# Reaching a chosen effective hole mass in NbAlO4 (Cmmm) by adjusting biaxial strain in the (001) plane

For NbAlO4 (Cmmm), we search for the biaxial strain in the (001) plane that yields an effective hole mass of 1.73 mₑ, allowing a deviation of 0.01 mₑ. Each trial is a calculation with rSCAN in Quantum ESPRESSO 7.5. The structures used here were not relaxed with the same method but had been relaxed beforehand with PBE. A run is possible at each of -1, 0, +1 and +2 %, and these are the only settings we can use.

The first run, at 0 %, gives 1.68 mₑ. This is too low, and a single run does not tell us which way to move, so a second run is made at +1 %. It gives 1.73 mₑ. The result is close enough to the target value of 1.73 mₑ to fall within the tolerance, and the search is complete after two runs.